**Crystals of three elements with a given longitudinal speed of sound**

Which of 13 crystals of three elements has a longitudinal speed of sound of 5.84 km/s, within 0.07 km/s? The longitudinal speed of sound is calculated for one candidate at a time with PBEsol in the unnamed plane-wave code. The table lists the mean nearest-neighbour distance of each candidate as obtained in earlier calculations.

| candidate | mean nearest-neighbour distance (Å) |
|---|---|
| La3InO (Pm-3m) | 2.7138 |
| MnCo5Pd2 (I4/mmm) | 2.5498 |
| LiRhO2 (R-3m) | 2.0789 |
| GaIn5N6 (P31m) | 2.0672 |
| Ti2TaW (F-43m) | 2.7694 |
| TaNbPd2 (Pmma) | 2.6838 |
| ZnHgSe2 (Cm) | 2.4973 |
| TaCuW2 (P4mm) | 2.6834 |
| SrMgSi (P-6m2) | 2.9018 |
| Nb3CN2 (I4/mmm) | 2.1766 |
| Ta2CS (R-3m) | 2.2873 |
| Hf3Si3N8 (R3) | 1.8031 |
| AlCu6Rh (P-6m2) | 2.5529 |

For crystals of three elements, earlier results indicate that the longitudinal speed of sound mostly falls as the mean nearest-neighbour distance rises: a larger mean nearest-neighbour distance usually means a lower longitudinal speed of sound. This informs the selection.

Calculation begins with TaCuW2, whose longitudinal speed of sound is 4.87 km/s. Too low, so the search turns to a smaller mean nearest-neighbour distance, choosing ZnHgSe2 (2.4973 Å), which gives 3.44 km/s. The result for ZnHgSe2 moved away from the target, against the rule of thumb, so mean nearest-neighbour distance is not the only factor. To raise the result, Hf3Si3N8, with a smaller mean nearest-neighbour distance of 1.8031 Å, is calculated next: 5.84 km/s. This crystal meets the criterion, and the search concludes after three runs.